### Finding a crystal with a given Fermi velocity among crystals that contain molybdenum

It was to be found which of 17 crystals that contain molybdenum reaches a Fermi velocity of 6.228 ×10⁵ m/s, within 0.200 ×10⁵ m/s. For this, the candidates were calculated one at a time with MS2, using VASP 6.6.1. Structural relaxation had been carried out beforehand with PBE. For each candidate, the mean atomic mass, which was known beforehand, is given in the following table.

| candidate | mean atomic mass (u) |
|---|---|
| WMoN2 (P3m1) | 77 |
| WMo (CsCl type) | 140 |
| MnMoN2 (P-6m2) | 45 |
| ZrMoN2 (R-3m) | 54 |
| TaMoN2 (P-6m2) | 76 |
| ZrMoN2 (P-6m2) | 54 |
| WMo (P2_1/m) | 140 |
| WMoN2 (P-6m2) | 77 |
| VMoN2 (P-6m2) | 44 |
| WMo (R-3m) | 140 |
| RuMo (P4/mmm) | 99 |
| CrMoC (P3m1) | 53 |
| NbMoCN (R3m) | 54 |
| WMo (Cmmm) | 140 |
| NbMoN2 (P-6m2) | 54 |
| HfMoC (P3m1) | 95 |
| W2Mo (Fmmm) | 155 |

In the search, use was made of earlier results for crystals that contain molybdenum, which show that a higher Fermi velocity is mostly found together with a higher mean atomic mass. The first calculation was done for NbMoN2 and gave a Fermi velocity of 4.666 ×10⁵ m/s. To bring the result up, WMoN2 (P3m1) was taken next, as its mean atomic mass of 77 u is higher. It gave 3.566 ×10⁵ m/s. Against the rule of thumb, WMoN2 (P3m1) took the result further from the target. Evidently the mean atomic mass is not the only thing that matters, and the search went on. To bring the result up, WMo (CsCl type) was taken next, as its mean atomic mass of 140 u is higher. It gave 6.324 ×10⁵ m/s. With this value the target of 6.228 ×10⁵ m/s is reached within the tolerance, and this crystal was taken as the answer after three runs.